# Which of the point defects in crystals that contain hafnium has the change in volume per atom we need

My goal was to find, among 12 point defects in crystals that contain hafnium, one whose change in volume per atom comes to −2.5 % within 0.2 %. I ran PBE+D3(BJ) calculations in GPAW for one candidate at a time. From earlier calculations, the distance to the site's neighbours of each candidate is already known:

<table>
<tr><th>candidate</th><th>crystal structure</th><th>defect</th><th>mean distance to neighbours (Å)</th></tr>
<tr><td>HfSe2</td><td>CdI2 type</td><td>As-doped, −0.75% biaxial strain in the (0001) plane, cell of 27 atoms</td><td>2.650</td></tr>
<tr><td>Hf2TiS6</td><td>C2/m</td><td>Bi-doped, cell of 36 atoms</td><td>2.737</td></tr>
<tr><td>Zr2HfS6</td><td>C2/m</td><td>25% Sb</td><td>2.591</td></tr>
<tr><td>ZrHf2Se3S3</td><td>P3m1</td><td>V-doped, cell of 36 atoms</td><td>2.495</td></tr>
<tr><td>HfNbS4</td><td>P-3m1</td><td>Sc-doped, cell of 24 atoms</td><td>2.516</td></tr>
<tr><td>HfTe2</td><td>CdI2 type</td><td>Ti-doped, cell of 27 atoms</td><td>2.798</td></tr>
<tr><td>ZrHfTiSe6</td><td>P3m1</td><td>Lu-doped, cell of 36 atoms</td><td>2.725</td></tr>
<tr><td>HfPtSe4</td><td>P-3m1</td><td>La-doped, cell of 24 atoms</td><td>2.906</td></tr>
<tr><td>HfSnSeS3</td><td>P3m1</td><td>As-doped, cell of 24 atoms</td><td>2.656</td></tr>
<tr><td>HfSnSe3S</td><td>P3m1</td><td>16.7% Br</td><td>2.791</td></tr>
<tr><td>ZrHf2SnS8</td><td>P2/m</td><td>Bi-doped, cell of 24 atoms</td><td>2.692</td></tr>
<tr><td>HfVS4</td><td>P-3m1</td><td>Nb-doped, cell of 24 atoms</td><td>2.462</td></tr>
</table>

The choice was guided by earlier results on point defects in crystals that contain hafnium: those with a larger distance to the site's neighbours mostly also have a larger change in volume per atom. I began with HfSnSe3S with 16.7% Br and found a change in volume per atom of 0.1 %. Too high. Next I took As-doped HfSe2, whose distance to the site's neighbours is smaller (2.650 Å), and got −1.2 %. From a linear estimate based on the last two results, the target should be near a distance to the site's neighbours of 2.509 Å. The closest remaining candidate is Sc-doped HfNbS4, at 2.516 Å, which gave −1.5 %. The result exceeded the target, and a candidate with a smaller distance to the site's neighbours was chosen, Nb-doped HfVS4 at 2.462 Å. This gave −2.6 %. That makes this the crystal I was after, matching −2.5 % closely enough.